A screen of crystals of two elements for a chosen Debye temperature

The target is a Debye temperature of 287.96 K, within 8.00 K, and the candidates are 9 crystals of two elements. Calculations with PET-OMat-S in UPET 0.3.1 are run for one candidate after another.

The mean atomic mass of each candidate is already known and is listed below.

```json
[
  {"candidate": "TaB2 (P6/mmm)", "mean atomic mass (u)": 67.52},
  {"candidate": "NiPb2 (Pnnm)", "mean atomic mass (u)": 157.70},
  {"candidate": "Ta3As5 (Pmmm)", "mean atomic mass (u)": 114.68},
  {"candidate": "Cr5W3 (Cmm2)", "mean atomic mass (u)": 101.44},
  {"candidate": "Cu2Ag (cubic Laves)", "mean atomic mass (u)": 78.32},
  {"candidate": "NiCu7 (Fm-3m)", "mean atomic mass (u)": 62.94},
  {"candidate": "FeNi5 (Pmmm)", "mean atomic mass (u)": 58.22},
  {"candidate": "Ge3C (P-3m1)", "mean atomic mass (u)": 57.48},
  {"candidate": "SiGe (P3m1)", "mean atomic mass (u)": 50.36}
]
```

For crystals of two elements, earlier results indicate that the Debye temperature is mostly lower where the mean atomic mass is higher. The search uses this to decide which candidate to try.

1. The first crystal to be calculated is FeNi5, and the result is 481.19 K.
2. To bring the value down, the next candidate should have a higher mean atomic mass. The choice is Cr5W3, at 101.44 u, which gives 440.06 K.
3. Since the value is too high, a candidate with a higher mean atomic mass is chosen next. This is NiPb2, whose mean atomic mass is 157.70 u, and its result is 149.72 K.
4. The result is below the target. The search therefore moves to a crystal with a lower mean atomic mass, Ta3As5 (114.68 u), which gives 281.06 K.

The search is complete after four runs, because this crystal matches the target within the tolerance.